We look for the thickness of a film with (001) faces at which LiI (rock salt) has a minimum direct gap of 4.83 eV, within 0.01 eV, using RPBE in GPAW 26.7.0. Structure relaxation had been done separately, with PBEsol. Only the settings 5.9, 8.9, 11.8 and 14.8 Å are available for runs.

Starting at 11.8 Å, we get 4.63 eV. The value is below the target. Since one run gives no direction, we try 14.8 Å next, which gives 4.58 eV. Wrong direction, so we switch to the other side and run at 8.9 Å, obtaining 4.64 eV. We are closer, but not there yet. Going further, to 5.9 Å, gives 4.83 eV. This result is close enough to 4.83 eV, so we stop here.